The aim here is to find the biaxial strain in the (110) plane at which the minimum direct gap of GaN (zinc blende) equals 1.970 eV to within 0.020 eV. The calculations use r2SCAN as implemented in the unnamed plane-wave code. Calculations are available only at -1.2, 0, +1.2 and +2.4 %.

The initial run is made at 0 % and gives 2.168 eV. The value exceeds the target, but one run alone does not reveal the direction to go. A second run at +1.2 % gives 1.969 eV. The value falls within the tolerance, which ends the search after two runs. Interpolation between the runs places the exact value of 1.970 eV at about +1.19 %.